We search 12 crystals of space group R3m for an effective electron mass of 0.863 mₑ, within 0.010 mₑ, with one r2SCAN+D3(BJ) calculation in VASP per candidate. All crystal structures were relaxed beforehand with PBEsol.

From earlier calculations, the candidates have the following band gaps.

| candidate | band gap (eV) |
|---|---|
| Ga2In3P5 | 1.0 |
| Al5As3P2 | 1.6 |
| Al5Sb4As | 0.8 |
| Ga5As4P | 1.1 |
| AlIn4Sb5 | 0.4 |
| Zn2AsI | 0.8 |
| Al5As4P | 1.7 |
| CsGeBr3 | 0.7 |
| MgZnSe2 | 2.3 |
| AlIn4As5 | 0.5 |
| Al6GaN7 | 3.4 |
| Cs4NaLiGa2Cl12 | 3.8 |

Previous results for crystals of space group R3m link a larger band gap mostly to a larger effective electron mass, and the choice is based on this.

1. The first candidate, AlIn4As5, gives 0.034 mₑ.
2. The value falls short of the target, so Cs4NaLiGa2Cl12, with a larger band gap of 3.8 eV, comes next and gives 0.856 mₑ.

The search therefore ends here, with this crystal as the one sought.